The task is to find, among 9 crystals of space group I-4, one whose band gap equals 2.331 eV within 0.030 eV. Each candidate is calculated in turn with Quantum ESPRESSO at the LDA level. For each candidate, the mean nearest-neighbour distance from earlier calculations is given in the table below.

| candidate | mean nearest-neighbour distance (Å) |
|---|---|
| SrCaTiPtO6 | 2.0336 |
| In2CdSe4 | 2.5837 |
| YInAg2Te4 | 2.7580 |
| ZrHfTiGeO8 | 1.9104 |
| In5As4P | 2.5688 |
| In2CdTe4 | 2.7816 |
| In2CdS4 | 2.4588 |
| AlCu2BSe4 | 2.1774 |
| LiGa2AgTe4 | 2.6259 |

Among crystals of space group I-4, those with a larger mean nearest-neighbour distance have mostly been found to have a smaller band gap. The choice is guided accordingly.

1. For YInAg2Te4, the first candidate, a band gap of 1.034 eV is calculated.
2. As the value lies below the target, AlCu2BSe4 is selected, having a smaller mean nearest-neighbour distance of 2.1774 Å. It gives 1.477 eV.
3. Since the result is too low, a smaller mean nearest-neighbour distance is required. The candidate ZrHfTiGeO8 (1.9104 Å) gives 2.315 eV.

The search is ended here, since this crystal is the one sought. It was found after three runs.